For LaSb (rock salt), the biaxial strain in the (001) plane is varied until the mean nearest-neighbour distance comes within 0.0006 Å of 3.2647 Å. All runs use PBE in VASP 6.6.1. Only 0, +0.5, +1 and +1.5 % can be used as settings.

Starting at 0 % gives a value of 3.2730 Å.

The first run sat at the edge of the available settings. It came out too high. Settings on only one side are left to try. The run with +1 % gives 3.2651 Å. The result meets the target within the tolerance. No further runs are needed.